The question here is which strain along [001] under uniaxial stress brings the minimum direct gap of GaAlN2 (P-4m2) to 2.527 eV, within 0.010 eV. We answer it with WC calculations in PySCF. Before these calculations, the structures had been relaxed with PBE. The choice is limited to the settings that can actually be calculated, namely -3, -1.5, 0, +1.5 and +3 %.

We start at −3 % and get 2.703 eV. The opening run sat at one end of the range of settings, and its value was too high. With only one direction left to explore, we move to 0 %, which produces 2.591 eV. The linear estimate from the last two runs is about +1.7 %. The nearest setting to that is +1.5 %, and the run there gives 2.525 eV. That is close enough, and the search ends.